A worked example: share of As replaced by P and the band gap of Zn2Sn2SbAs3 (C2)

For Zn2Sn2SbAs3 (C2), we look for the share of As replaced by P that gives a band gap of 0.658 eV (within 0.020 eV). Calculations with r2SCAN in VASP will tell us. Runs are possible at 33.3, 66.7, 83.3 and 100 %, and at no other setting.

The first run is at 66.7 %. It gives 0.500 eV. That is too low. One run does not tell us which way to go. So we make a second run, at 83.3 %. It gives 0.568 eV. The last step went the right way, but not far enough. So we go further, to 100 %. It gives 0.657 eV. That meets the tolerance. No further runs are needed.